Selecting from crystals of space group Cmcm by density

Among 16 crystals of space group Cmcm, the search looks for a density of 9.59 g/cm³, within 0.30 g/cm³. Each candidate receives its own calculation with LDA in VASP 6.6.1. Below, the table shows the mean atomic mass of each candidate, available beforehand.

| candidate | mean atomic mass (u) |
|---|---|
| MgTi2O5 | 25.00 |
| CaSi6 | 29.80 |
| NiHO2 | 22.92 |
| HfB | 94.65 |
| MgSn2O5 | 42.71 |
| ReBiO4 | 76.53 |
| Ce | 140.12 |
| CoB | 34.87 |
| WSiSn | 110.21 |
| BaSi6 | 43.69 |
| Li2NiAs2 | 44.48 |
| Na2NiAs2 | 50.90 |
| VInO4 | 38.29 |
| LiAgS | 48.96 |
| MgSiO3 | 20.08 |
| K2NiAs2 | 57.35 |

For crystals of space group Cmcm, earlier results link a higher mean atomic mass to a higher density in most cases. The choice of the next candidate follows this trend.

LiAgS comes first and gives 4.76 g/cm³.

The result falls short of the target. The search moves to a higher mean atomic mass and takes HfB (94.65 u), which gives 12.67 g/cm³.

By a linear estimate, the target corresponds to a mean atomic mass of about 76.86 u. Of the candidates left, ReBiO4 with 76.53 u comes closest and returns 9.73 g/cm³.

This crystal meets the target of 9.59 g/cm³, so no further candidate follows.